Task: among 9 crystals that contain selenium, find one with a density of 6.8 g/cm³, within 0.1 g/cm³. Each candidate is calculated in turn with PET-MAD-S 1.6 in UPET. The candidates and their known mean atomic mass are listed here.

```
candidate     structure  mean atomic mass (u)
ZnCd4SeS4            Cm                 72.22
HgPbTeSe           P3m1                153.59
AlCuMo2Se8           P2                 76.18
CuSbSe2            Pnma                 85.81
Ag2HgSiTeSe3         Cm                101.12
SnPb4Te2SeS2       Imm2                134.58
Na3AsSe3          P2_13                 54.40
Zn3Be2Te3Se2        R3m                 75.49
Ta3VSe10             Pm                 98.82
```

Earlier results for crystals that contain selenium show that a higher mean atomic mass mostly goes with a higher density. We use this to choose.

1. The calculation for Na3AsSe3 comes first. It gives a density of 3.6 g/cm³.
2. That is too low. So a crystal with a higher mean atomic mass is next: HgPbTeSe, with 153.59 u. It gives 6.8 g/cm³.

The result meets 6.8 g/cm³. This is the crystal we sought, found after two runs.